Search among crystals that contain molybdenum for a target Young's modulus

Objective: a Young's modulus of 420.8 GPa ± 10.0 GPa among 10 crystals that contain molybdenum. Method: PET-OMat-S in UPET, one candidate per run.

The formation energy of each candidate is known from earlier calculations and is listed below.

| candidate | formation energy (eV/atom) |
|---|---|
| V2NiMoSi2 (R3m) | −0.111 |
| CrMoAs4 (P2/m) | −0.048 |
| MnCoNi4Pt2Mo8 (I4/mmm) | −0.067 |
| Ti3MoSi4 (Pmm2) | −0.437 |
| Ta2WMoC4 (Amm2) | −0.246 |
| Mo2SiN (P4/mmm) | 0.444 |
| Mg2CrMoN4 (P-6m2) | −0.828 |
| WMoAs2P2 (Cm) | −0.283 |
| AlIrMo2 (P4/mmm) | −0.215 |
| TaNbAlMo3 (Cmm2) | −0.093 |

Earlier results for crystals that contain molybdenum show that those with a higher formation energy mostly have a lower Young's modulus. This guides the choice of candidates. The search begins with MnCoNi4Pt2Mo8, for which the result is 247.8 GPa. The value falls short of the target. Next is Ti3MoSi4, which has a lower formation energy (−0.437 eV/atom). Result: 165.2 GPa. Against the rule of thumb, the result for Ti3MoSi4 increased the distance to the target. Formation energy does not account for everything, so further candidates are calculated. Since the result is below target, Mg2CrMoN4 is chosen for its lower formation energy of −0.828 eV/atom. It gives 422.5 GPa. This is the crystal that was looked for, and the search ends.